The task is to locate the pressure for which the volume per atom of SrCaHf2O6 (P4/mmm) equals 13.547 Å³, with a tolerance of 0.040 Å³. All runs use optB88-vdW in CP2K. Calculations are available only at 0, 2.5, 5 and 10 GPa, so the question can be answered only for these settings.

The search begins at 0 GPa, where the result is 13.727 Å³.

It is known that pressure lowers the volume per atom. With the current value too high, the search therefore continues at 5 GPa, where the result is 13.349 Å³.

According to a linear estimate from the last two runs, the target lies at about 2.4 GPa. A run at the nearest available setting, 2.5 GPa, gives 13.531 Å³.

Since the target of 13.547 Å³ is met within the tolerance, the search stops here.

All calculations made in the course of the search appear in the following table, in chronological order.

| pressure (GPa) | volume per atom (Å³) |
|---|---|
| 0 | 13.727 |
| 5 | 13.349 |
| 2.5 | 13.531 |